# ScB2 (P6/mmm) and strain along [1-100] under uniaxial stress: a step-by-step search for a wanted volume per atom

In this example we want to find the strain along [1-100] under uniaxial stress at which the volume per atom of ScB2 (P6/mmm) comes to 9.777 Å³, within 0.005 Å³. We answer this with calculations using PBEsol in GPAW 26.7.0. Only -1.5, -1, -0.5 and 0 % are available as settings for the runs, and any answer must be chosen from among them.

The first run is made at 0 % and gives a value of 9.811 Å³. Because the current value is too high, we need to push it the other way. Here a basic physical fact helps: stretching a crystal usually gives it more volume. Following it, we choose -0.5 % and obtain 9.774 Å³. That result is close enough to the target, 9.777 Å³, and the search ends after two runs.